### Search of crystals of space group Cm that contain germanium for a given band gap

Among 9 crystals of space group Cm that contain germanium, one with a band gap of 1.0 eV, within 0.2 eV, is sought. Candidates are calculated one at a time with HSE06 in the unnamed code. Geometries come from a prior relaxation with r2SCAN.

Known mean atomic mass of the candidates:

```
candidate	mean atomic mass (u)
In2SiGeO7	40.2
VAlMoGe3	65.3
VMoSiGe3	65.5
VMoGe3As	73.3
Si3Ge11	63.1
GeSn2TeSe3	96.4
Ga2SiGeO7	32.0
Al2SiGeO7	24.2
Si7Ge2Sn	46.1
```

In earlier results for crystals of space group Cm that contain germanium, the band gap is mostly smaller where the mean atomic mass is higher. Candidates are chosen accordingly.

The first candidate is VMoSiGe3, with a band gap of 0.0 eV. Too low, hence a lower mean atomic mass. Si3Ge11, at 63.1 u, gives 1.0 eV. The value falls inside the tolerance, so the search stops with this crystal.